The question addressed is which pressure gives AlIn2SbAs2 (P3m1) a lattice parameter a of 4.234 Å to within 0.005 Å. The answer comes from a series of PET-MAD-S 1.6 calculations in UPET 0.3.1. No runs can be made between the listed settings, which are 0, 1, 2 and 3 GPa.

At 0 GPa, the starting point, the result is 4.301 Å. The value obtained so far is too high. Because pressure usually shortens the lattice parameters, the search moves to 1 GPa, which gives 4.274 Å. The direction of the last step was right but its size was too small, so 2 GPa is tried next and gives 4.249 Å. The linear estimate from the last two runs is about 2.6 GPa. Taking the nearest available setting, 3 GPa, the calculation gives 4.225 Å. No available setting meets the tolerance. The target of 4.234 Å lies between the results of the neighbouring settings 2 GPa and 3 GPa, but both miss it by too much. Of the two, 3 GPa comes closest with 4.225 Å, and linear interpolation places the target at roughly 2.6 GPa.